At what pressure does the band gap of ZrTiGe2O6 (P4/mmm) come to 2.099 eV, within 0.010 eV? Calculations with mBJ in VASP 6.6.1 provide the answer. The structures used here had previously been relaxed with PBE. I could run the calculations only at the following settings: 0, 2, 4, 6 and 8 GPa.

A first run at 6 GPa resulted in 2.151 eV.

Too high a value and no indication of direction led to a second run, at 4 GPa, which yielded 2.096 eV. The result meets the target of 2.099 eV within the tolerance, which ended the search after two runs.